**Adjusting biaxial strain in the (100) plane to reach a target volume per atom for GaInTe2 (I222)**

The aim is to find the biaxial strain in the (100) plane at which the volume per atom of GaInTe2 (I222) reaches 31.745 Å³, within 0.070 Å³. This is determined with PET-OMat-S calculations in UPET. Runs are available at -1, 0, +1 and +2 % and at no intermediate or further settings.

The run at 0 % is the first and gives 31.286 Å³. It is known that stretching a crystal usually gives it more volume. With the current value too low, this points to +1 % as the next setting. The run gave 31.743 Å³. This is sufficiently close to the target of 31.745 Å³, so the search ends after two runs.